## Searching crystals of space group I-4m2 that contain oxygen for a target band gap

Among 12 crystals of space group I-4m2 that contain oxygen, one with a band gap of 2.24 eV, within 0.10 eV, was searched for by calculating candidates one by one with LAK in VASP.

Below, the candidates are listed together with their formation energy, taken from earlier calculations.

| candidate | formation energy (eV/atom) |
|---|---|
| HfSi2GeO8 | -2.76 |
| Hf2WSiO8 | -2.99 |
| HfTiSi2O8 | -3.32 |
| Hf2SiGeO8 | -3.24 |
| NbGaO4 | -2.52 |
| ThHfSi2O8 | -3.57 |
| Hf2TiSiO8 | -3.55 |
| ZrHf2SiO8 | -3.52 |
| ScNbSi2O8 | -3.21 |
| NbVBi2O8 | -2.21 |
| HfSi2SnO8 | -2.98 |
| NbAlO4 | -2.98 |

In earlier results for crystals of space group I-4m2 that contain oxygen, those with a higher formation energy were mostly found to have a smaller band gap, and the candidates were selected accordingly. We began with Hf2SiGeO8, whose band gap comes out as 5.74 eV. With the value above the target, we turned to NbGaO4, whose formation energy is higher at -2.52 eV/atom, giving 2.25 eV. Since its value matches the target of 2.24 eV within the tolerance, this crystal is the one that was looked for.